## Finding the biaxial strain in the (001) plane that gives MnCoNiPt (Pmmm) a chosen maximum atomic spin moment

We want the maximum atomic spin moment of MnCoNiPt (Pmmm) to come to 3.11 μB, within 0.01 μB, and ask which biaxial strain in the (001) plane achieves this. The answer comes from PBE calculations in GPAW 26.7.0. Only the settings 0, +1.5, +3 and +4.5 % are open to calculation, and no values in between can be tried.

We begin at +1.5 % and obtain 3.21 μB. We are above the target, and one run cannot show the way. A second run, at +4.5 %, gives 3.34 μB. By a straight-line estimate from the two latest runs, we need about -0.8 %. The closest setting is 0 %, which gives 3.11 μB. The search is finished, since this value is close enough to 3.11 μB. It took three runs.